Which of 11 films with (11-20) faces has an electron affinity of 3.98 eV, within 0.10 eV? The electron affinity is calculated with RPBE in GPAW, one candidate at a time. Structures come from a prior relaxation with PBE. From earlier calculations, the candidates have the following band gaps:

| candidate | crystal structure | film | band gap (eV) |
|---|---|---|---|
| HgCdSe2(11-20) | P3m1 | 6.6 Å | 1.41 |
| AlIn2AsP2(11-20) | P3m1 | 4.2 Å | 2.06 |
| ZnBeSe2(11-20) | P3m1 | 7.7 Å | 2.82 |
| InN(11-20) | – | 7 Å, In at the surface | 0.60 |
| Si2GeC(11-20) | P3m1 | 3.5 Å | 0.62 |
| Li2ClF(11-20) | P3m1 | 7.1 Å | 5.65 |
| LaLuO3(11-20) | – | 8 Å, La at the surface | 2.61 |
| RbAsF6(11-20) | R-3 | 7.8 Å | 5.27 |
| InCuTe2(11-20) | P3m1 | 8.8 Å | 0.30 |
| Zn2SeS(11-20) | P3m1 | 7.9 Å | 2.43 |
| Pb2SeS(11-20) | R-3m | 8.6 Å | 1.37 |

For films with (11-20) faces, earlier results show band gap and electron affinity mostly moving in opposite directions. A larger band gap therefore points to a smaller electron affinity.

First calculated is InCuTe2(11-20): 4.15 eV. This is too high, so the next candidate has a larger band gap: InN(11-20), at 0.60 eV. It gives 4.62 eV. Contrary to the rule, the result for InN(11-20) is further from the target. Other factors besides the band gap play a part, and the search proceeds. Since the result lies above the target, Pb2SeS(11-20) comes next, with a larger band gap of 1.37 eV. Its value is 3.29 eV. A linear estimate gives a band gap of about 0.97 eV for the target. Among those left, Si2GeC(11-20) with 0.62 eV is closest, and its value is 4.04 eV. That matches the target of 3.98 eV, so this is the crystal sought. The search ends after four runs.